A search was undertaken among 14 crystals that contain nitrogen for a band gap of 0.85 eV, within 0.20 eV. Candidates are treated individually, with r2SCAN+rVV10 in the unnamed plane-wave code.

The search can draw on the mean atomic mass, which is known for each candidate and listed below.

```
candidate  structure  mean atomic mass (u)
ZrN        rock salt                  52.6
GaN             I4mm                  41.9
LuN        rock salt                  94.5
GdN        rock salt                  85.6
Ca2ZnN2       I4/mmm                  34.7
MgGeN2        Pna2_1                  31.2
GaN             Cmcm                  41.9
GaN         wurtzite                  41.9
GaAl3N4       P4/mmm                  25.8
LaTiO2N         Pmma                  46.6
Be3N2       P6_3/mmc                  11.0
LaN        CsCl type                  76.5
AlN            Fm-3m                  20.5
Al2GaN3         Imm2                  27.6
```

Among crystals that contain nitrogen, earlier results indicate that a higher mean atomic mass mostly goes with a smaller band gap. The selection of candidates is guided accordingly. The search started from MgGeN2, for which the calculated band gap is 3.34 eV. The last result is too high, so a crystal with a higher mean atomic mass was taken next: LaN, with a mean atomic mass of 76.5 u. It gave 0.00 eV. As the value is too low, the search moved to a lower mean atomic mass, taking ZrN (52.6 u). The outcome was 0.00 eV. The result lies below the target. Accordingly, GaN (I4mm) was selected, whose mean atomic mass of 41.9 u is lower. Its calculation yielded 0.75 eV. As this agrees with the target of 0.85 eV, the crystal in question is the one sought, found after four runs.